### Searching among crystals of space group P1 for a prescribed band gap

This search targets a band gap of 2.70 eV, within 0.20 eV, among 10 crystals of space group P1. Each candidate is calculated separately with r2SCAN in the unnamed code. Each candidate's mean atomic mass, known in advance, is given in the table.

```
candidate  mean atomic mass (u)
Ti3SiO8                   24.97
PbS                      119.63
H3F2                       8.20
LaTiO2N                   46.56
Ag5Sn2Sb3                114.20
HgTe                     164.09
Al2InN3                   35.13
HfSi7O16                  26.29
ScAl3N4                   22.74
SrTiO3                    36.70
```

For crystals of space group P1, a smaller band gap has mostly been found together with a higher mean atomic mass, and the selection relies on this.

We start with H3F2, which gives 9.41 eV. The result exceeds the target. We turn to Ag5Sn2Sb3, whose mean atomic mass is higher at 114.20 u, and obtain 0.00 eV. This is too low, so a crystal with a lower mean atomic mass follows: LaTiO2N, with 46.56 u. It gives 0.69 eV. To raise the result, the search moves to a lower mean atomic mass with ScAl3N4 (22.74 u), which gives 3.96 eV. The last two results, joined by a straight line, point to a mean atomic mass of roughly 31.92 u. Al2InN3, with 35.13 u, is nearest among those left and returns 2.63 eV. After five runs, this crystal is identified as the one sought.